Reaching a wanted density in Nb (bcc): a scan of the share of Nb replaced by Au

For Nb (bcc), the share of Nb replaced by Au is varied until the density reaches 8.464 g/cm³ within 0.500 g/cm³, with each run calculated by PET-OMAD-S in UPET. At settings other than 0, 12.5, 62.5, 87.5 and 100 %, no runs could be done.

Starting at 12.5 % gives a value of 10.134 g/cm³.

This lies above the target. To find out which way to go, a second run is made at 87.5 %, and it gives 17.862 g/cm³.

This moved away from the target, so we go to the other side, to 0 %, which gives 8.795 g/cm³.

The difference from the target is within the tolerance, and the search was complete after three runs.